A minimum direct gap of 4.456 eV, to within 0.100 eV, is sought among 13 crystals that contain germanium. One candidate at a time is calculated with GLLB-SC in GPAW. The geometries used here had been relaxed with HSE06. The following table gives the mean atomic mass, already known, for every candidate.

| candidate | structure | mean atomic mass (u) |
|---|---|---|
| SiGe | P-6m2 | 50.4 |
| ZnGeO3 | R-3 | 37.2 |
| Ge2Bi2Se5 | Cm | 106.5 |
| BaGeF6 | R-3m | 40.5 |
| MgGeAs2 | I-42d | 61.7 |
| Si3GeC2 | Cmc2_1 | 30.2 |
| GeS2 | I-42d | 45.6 |
| GeTe | R3m | 100.1 |
| ZnGeP2 | I-42d | 50.0 |
| Ge3N4 | P6_3/m | 39.1 |
| Cd4SiGeO8 | P2/m | 48.5 |
| Be2GeSnAs4 | I-4 | 63.6 |
| MgBe3Ge4P8 | C2 | 36.9 |

In earlier results for crystals that contain germanium, the mean atomic mass and the minimum direct gap mostly change in opposite directions: a higher mean atomic mass is accompanied by a smaller minimum direct gap. The choice of candidates follows this trend. The first crystal calculated is BaGeF6, with a minimum direct gap of 10.242 eV. As the value lies above the target, GeTe is selected, having a higher mean atomic mass of 100.1 u. It gives 1.095 eV. The value falls short of the target. Next, Be2GeSnAs4 is chosen for its lower mean atomic mass (63.6 u), and 1.430 eV is obtained. Since the result is too low, a lower mean atomic mass is required. The candidate Cd4SiGeO8 (48.5 u) gives 2.433 eV. As the value lies below the target, GeS2 is selected, having a lower mean atomic mass of 45.6 u. It gives 4.455 eV. The target, 4.456 eV, is met by this crystal, which is therefore the one sought.